Which of 12 crystals that contain lanthanum has a density of states near the Fermi level of 1.33 states/eV per atom, within 0.04 states/eV per atom? We calculate the density of states near the Fermi level with LAK in VASP, one candidate at a time. The geometries rest on r2SCAN, with which we relax each crystal before the calculations reported here.

For every candidate the mean atomic mass is already known. The table gives it.

\begin{tabular}{lr}
\hline
candidate & mean atomic mass (u) \\
\hline
NaLaHfNbO6 (F-43m) & 52.9 \\
La2Tl (P6\_3/mmc) & 160.7 \\
LaGa5Ir (P4/mmm) & 97.1 \\
LaRh2As2 (P4/nmm) & 98.9 \\
LaPd2Sb2 (P4/nmm) & 119.1 \\
LaCu2Ge2 (I4/mmm) & 82.3 \\
KLaRu2O6 (I-42m) & 47.6 \\
La2P (I4/mmm) & 102.9 \\
LaCo2B2 (I4/mmm) & 55.7 \\
KLaRu2O6 (Imm2) & 47.6 \\
La2In (P6\_3/mmc) & 130.9 \\
LaNi2Ge2 (I4/mmm) & 80.3 \\
\hline
\end{tabular}

Earlier calculations on crystals that contain lanthanum reveal a trend: the crystals with a higher mean atomic mass mostly show a higher density of states near the Fermi level as well. The search follows this trend.

1. We take LaPd2Sb2 first and obtain a density of states near the Fermi level of 0.33 states/eV per atom.
2. Too low a value calls for a higher mean atomic mass. With 160.7 u, La2Tl fits, and its calculation yields 1.39 states/eV per atom.
3. Too high a value calls for a lower mean atomic mass. With 130.9 u, La2In fits, and its calculation yields 1.32 states/eV per atom.

With this crystal the search reaches its goal. It takes three runs in all.